Among 13 crystals that contain titanium, one with a formation energy of -0.76 eV/atom is sought. The tolerance is 0.10 eV/atom. Calculations use MS-B86bl in VASP and cover one candidate per run.

The mean nearest-neighbour distance of each candidate is known from earlier calculations. The values are listed below.

| candidate | mean nearest-neighbour distance (Å) |
|---|---|
| Ti3Cu4 (I4/mmm) | 2.58 |
| Ti2RuSi2 (P4/mbm) | 2.46 |
| TiRh7 (Fm-3m) | 2.69 |
| Ti3SnO8 (Immm) | 1.98 |
| TiPd3Si8 (Pm-3m) | 2.51 |
| TiPd7 (Fm-3m) | 2.75 |
| TiSn3O8 (Immm) | 2.02 |
| Ti2TaMo3 (P4/mmm) | 2.75 |
| TiGe (Cmcm) | 2.57 |
| TiSi3O8 (Pmmm) | 1.80 |
| HfTiAl4 (F-43m) | 2.76 |
| TiSi (Pnma) | 2.48 |
| TiIr7 (Fm-3m) | 2.71 |

The choice of candidates relies on earlier results for crystals that contain titanium. There, the formation energy mostly rises with the mean nearest-neighbour distance. Those with a larger mean nearest-neighbour distance mostly have a higher formation energy.

Ti3SnO8 is calculated first. It gives -2.59 eV/atom. The last result is too low. A crystal with a larger mean nearest-neighbour distance is next. This is TiRh7, with a mean nearest-neighbour distance of 2.69 Å. It gives -0.36 eV/atom. The target should lie near a mean nearest-neighbour distance of 2.56 Å, by a straight line through the last two results. TiGe has 2.57 Å, the nearest value left. The calculation gives -0.65 eV/atom. Linear estimate: mean nearest-neighbour distance of about 2.52 Å. Nearest remaining candidate: TiPd3Si8, at 2.51 Å. Result: -0.09 eV/atom. TiPd3Si8 did not bring the result closer. The mean nearest-neighbour distance is only a rough guide. Since the value is too high, Ti2RuSi2 follows. Its mean nearest-neighbour distance of 2.46 Å is smaller. The calculation gives -0.78 eV/atom. The condition is fulfilled by this crystal. No further candidates are examined.